Target mean nearest-neighbour distance of Ti4TaNb2Al9 (Pmmm): scan over biaxial strain in the (010) plane

This search looked for the biaxial strain in the (010) plane at which Ti4TaNb2Al9 (Pmmm) had a mean nearest-neighbour distance of 2.7693 Å, within 0.0030 Å. All runs used PET-OMat-S in UPET 0.3.1. Calculations were possible only at 0, +1, +2 and +3 %, so the search was restricted to these settings.

We started at 0 %, which gave 2.8284 Å. The first result, obtained at the end of the available range, was too high. Only one direction was left to search, and +2 % was tried next. It gave 2.7919 Å. From the last two runs, a linear estimate placed the target near +3.2 %. We used the closest available setting, +3 %, and obtained 2.7678 Å. This was close enough to the target, and we stopped the search at that point.